Searching among films that contain zinc for a chosen ionisation energy

This section asks which of 8 films that contain zinc reaches an ionisation energy of 5.0 eV, to within 0.1 eV. Candidates are calculated one by one with rSCAN in GPAW. The crystal structures had been relaxed with PBEsol before these calculations. For each candidate, the band gap is available from earlier calculations. The table that follows gives these values.

```
candidate             crystal structure                    film  band gap (eV)
Zn3Se2S(100)                     Cmc2_1                  11.7 Å          2.688
ZnSnAs2(110)                      I-42d                   4.1 Å          1.087
ZnSiCS(11-20)                         –   8 Å, S at the surface          1.008
Zn5Si5Te2C5S3(11-20)                  –  8 Å, Te at the surface          0.811
ZnHgTeSe(11-20)                    P3m1                   4.3 Å          2.303
ZnO(001)                      rock salt                   6.4 Å          1.281
ZnHgSeS(11-20)                     P3m1                   8.0 Å          1.681
Zn3Te2S(11-20)                     P3m1                   8.3 Å          2.293
```

For films that contain zinc, earlier results link band gap and ionisation energy. Those with a larger band gap mostly have a higher ionisation energy. This relation guides the choice.

The search starts with ZnSnAs2(110), which gives 5.4 eV.

Since the result is too high, Zn5Si5Te2C5S3(11-20) is chosen next for its smaller band gap of 0.811 eV. It yields 4.7 eV.

A straight line through the last two points indicates a band gap of about 0.929 eV, and ZnSiCS(11-20), whose band gap of 1.008 eV is the nearest among the rest, returns 5.0 eV.

With this result, the target of 5.0 eV is met within the tolerance. The crystal sought has thus been found.